Using LDA in GPAW, we calculate the band gap of 17 crystals of space group C2 one after another until one reaches 2.97 eV within 0.10 eV. We use crystal structures that were previously relaxed with r2SCAN. Each candidate's mean atomic mass, known in advance, appears in the table below.

| candidate | mean atomic mass (u) |
|---|---|
| Ga3AsP2O12 | 30 |
| Cd2Ge2AsP3 | 67 |
| Cd2TeSe | 108 |
| GeSnO4 | 43 |
| W3Mo5 | 129 |
| Mg10TlPb | 55 |
| LaYTaNbO8 | 52 |
| ZrSi3Ge2N8 | 31 |
| Cu4AgSn | 80 |
| La2TaNbO8 | 57 |
| CaAgAuSiS4 | 63 |
| Cd2Sn2AsP3 | 79 |
| Li4ZrTiO6 | 22 |
| CaAlInTe2S2 | 72 |
| Si2GePbO8 | 39 |
| Cu4PdSn | 80 |
| Ta3Nb2VAs3P3 | 91 |

Among crystals of space group C2, a higher mean atomic mass mostly goes with a smaller band gap in earlier results. We use this trend to choose the next candidate.

1. The first candidate, CaAgAuSiS4, gives 0.64 eV.
2. The value falls short of the target, and we choose Li4ZrTiO6, whose mean atomic mass is lower at 22 u. It gives 2.90 eV.

This crystal is the one sought, and the search ends.